# Search over pressure for a target lattice parameter c of BN (wurtzite)

For BN (wurtzite), the question was at which pressure its lattice parameter c would equal 4.179 Å, within 0.002 Å. It was answered with PBEsol calculations run in Quantum ESPRESSO 7.5. No runs were possible at settings other than 0, 2.5, 5, 7.5 and 10 GPa.

At 0 GPa, the first result was 4.205 Å.

The value so far was too high. Since pressure usually shortens the lattice parameters, the next run used 5 GPa, which gave 4.188 Å.

From the last two runs, a linear estimate placed the target near 7.6 GPa. The closest setting that could be used was 7.5 GPa, where the value was 4.179 Å.

The result matched the target of 4.179 Å within the tolerance, and no further runs were made.

Every run mentioned above appears in the table below, in the order it was made.

```
pressure (GPa),c (Å)
0,4.205
5,4.188
7.5,4.179
```